At which biaxial strain in the (001) plane does the band gap of PtSn2Se3S3 (Cm) come to 1.047 eV, within 0.010 eV? This is determined below with r2SCAN in the unnamed code. The geometries used here had been obtained beforehand by relaxation with r2SCAN+rVV10. The settings considered here are restricted to 0, +0.8, +1.6 and +2.4 %.

An initial run is made at +0.8 % and results in 1.151 eV.

The value is too high. To determine which way the setting should be changed, a further run is performed at 0 %, which gives 1.169 eV.

Since the value departed from the target, the direction is reversed and +1.6 % is examined, giving 1.051 eV.

This lies within the tolerance, and the search was concluded after three runs.